For MoSe2 (P6_3/mmc), the aim is a band gap of 1.08 eV, within 0.04 eV, by adjusting the number of layers. Each run is calculated with PBE+D3(BJ) in VASP 6.6.1. No settings other than 1, 2, 3 and 4 layers were accessible to the calculations.

Starting at 4 layers, the result is 0.86 eV.

The value from the first run, made at an extreme setting, lies below the target. With the search thus confined to one side, 2 layers follows and gives 1.10 eV.

This lies within the tolerance, and the search ends after two runs.